The aim is to find, among 15 crystals that contain bromine, a crystal whose band gap is within 0.20 eV of 1.29 eV. Each candidate is calculated in turn with LDA in GPAW. The table lists the formation energy of each candidate from previous calculations.

| candidate | structure | formation energy (eV/atom) |
|---|---|---|
| Rb4BrCl3 | Pmmm | −2.087 |
| K2BrCl | R-3m | −2.071 |
| K4BrCl3 | Pmmm | −2.072 |
| Zn2PBr | P-6m2 | −0.172 |
| Tl4BrCl3 | Pmmm | −1.012 |
| Ga2AsBr | Pmn2_1 | −0.294 |
| K2IBr | C2/m | −1.881 |
| SnH5CIBr2N2 | Pm | −0.623 |
| VCu2BrN2 | P-6m2 | −0.236 |
| In2IBr | Cm | −0.755 |
| TaAsBr | P-6m2 | −0.405 |
| Na4BrCl3 | Pmmm | −1.800 |
| CsPbBr3 | Amm2 | −1.543 |
| Na2BrCl | R-3m | −1.891 |
| Cs4BrCl3 | Pmmm | −2.147 |

For crystals that contain bromine, earlier results indicate that the band gap is mostly smaller where the formation energy is higher. This guides the choice.

The first candidate, SnH5CIBr2N2, gives 0.94 eV.

The value falls short of the target, so Tl4BrCl3, with a lower formation energy of −1.012 eV/atom, comes next and gives 1.29 eV.

This is the crystal sought, and the search ends.